Calculations with PBE in the unnamed code, one candidate at a time, are used to find which of 9 crystals of two elements has a longitudinal speed of sound of 7.321 km/s, within 0.100 km/s. The table below lists the candidates with their mean atomic mass, which is already known.

| candidate | structure | mean atomic mass (u) |
|---|---|---|
| Ge3As4 | P-43m | 74 |
| AlCo | CsCl type | 43 |
| TaCo3 | Cu3Au type | 89 |
| GeO2 | rutile | 35 |
| WSn2 | P6_422 | 140 |
| MgSe | rock salt | 52 |
| LuAl3 | Cu3Au type | 64 |
| TaN | NiAs type | 97 |
| MnO | R-3m | 35 |

Since earlier results for crystals of two elements show the longitudinal speed of sound mostly falling as the mean atomic mass rises, we choose candidates with this in mind. Our first choice is MgSe, which gives 5.315 km/s. The result is below the target. The next candidate should have a lower mean atomic mass, so we take GeO2 (35 u) and obtain 7.857 km/s. The result is above the target. The next candidate should have a higher mean atomic mass, so we take AlCo (43 u) and obtain 7.281 km/s. Since this crystal meets the target, the search is finished after three runs.